Which value of the pressure gives SrTiO3 (P4mm) the required change in volume per atom

The task: find the pressure at which SrTiO3 (P4mm) has a change in volume per atom of -8.14 %, give or take 0.30 %. Each trial is a PET-OMat-S calculation run in UPET. Only the settings 5, 10, 15 and 20 GPa are open to us, so we work with these.

Run one is at 5 GPa and yields -3.39 %.

We began at one end of the range and got a value above the target. The search can only continue in one direction now. Trying 10 GPa gives -5.85 %.

A straight line through the last two runs reaches the target at about 14.7 GPa. The nearest available setting is 15 GPa, and it gives -7.94 %.

That is within the tolerance of the target, so no further runs are needed.